Calculations with PBE, performed in VASP 6.6.1, are used to find the strain along [100] under uniaxial stress that brings the volume per atom of Si2N2O (Cmc2_1) to 12.25 Å³ within 0.01 Å³. Only the settings -2, -1, 0, +1 and +2 % could be sampled in the runs.

The first calculation, at 0 %, gives 12.18 Å³. It is known that stretching a crystal usually gives it more volume. With the value so far too low, +2 % was therefore calculated next, giving 12.30 Å³. A straight line through the last two results reaches the target at about +1.2 %. The nearest available setting, +1 %, gives 12.24 Å³. The target value, 12.25 Å³, is thus reached within the tolerance, and the search was stopped.

For reference, the full sequence of runs is provided in the table that follows.

| strain (%) | volume per atom (Å³) |
|---|---|
| 0 | 12.18 |
| 2 | 12.30 |
| 1 | 12.24 |